## A search among chlorine-doped crystals for a given change in volume per atom

Which of 12 chlorine-doped crystals has a change in volume per atom of 3.2 %, within 0.2 %? The change in volume per atom is calculated with r2SCAN in VASP 6.6.1, one candidate at a time.

The distance to the site's neighbours of each candidate is known from earlier calculations and is listed below.

| candidate | crystal structure | defect | mean distance to neighbours (Å) |
|---|---|---|---|
| Zr2SnC | P6_3/mmc | Cl-doped, cell of 32 atoms | 2.512 |
| CsH | CsCl type | Cl-doped, cell of 32 atoms | 3.425 |
| Zn2TeSe | P-4m2 | Cl-doped, cell of 32 atoms | 2.663 |
| La3GaBr3 | Pm-3m | Cl-doped, cell of 28 atoms | 3.000 |
| AlN | wurtzite | Cl-doped, cell of 72 atoms | 2.387 |
| RbSn2AsBr2 | P-6m2 | Cl-doped, cell of 24 atoms | 3.273 |
| Rh3Pb2S2 | R-3m | Cl-doped, cell of 28 atoms | 2.474 |
| BaSnO3 | I4/mcm | Cl-doped, cell of 30 atoms | 2.439 |
| MgTe | R3m | Cl-doped, cell of 24 atoms | 2.691 |
| AlInCu2O4 | P2/m | Cl-doped, cell of 32 atoms | 2.573 |
| Cd4Hg2Se5S | P3m1 | Cl-doped, cell of 36 atoms | 2.909 |
| BaSr2Ti3O9 | P-3m1 | Cl-doped, cell of 30 atoms | 2.415 |

Among chlorine-doped crystals, those with a larger distance to the site's neighbours have mostly had a smaller change in volume per atom in earlier results, and the search uses this as a guide.

First, Cl-doped BaSr2Ti3O9 is calculated. Its change in volume per atom is 4.4 %.

Too high. Moving to a larger distance to the site's neighbours, the next candidate is Cl-doped AlInCu2O4 (2.573 Å), with a result of 3.2 %.

The result agrees with the target of 3.2 % within the tolerance. The search ends with this crystal.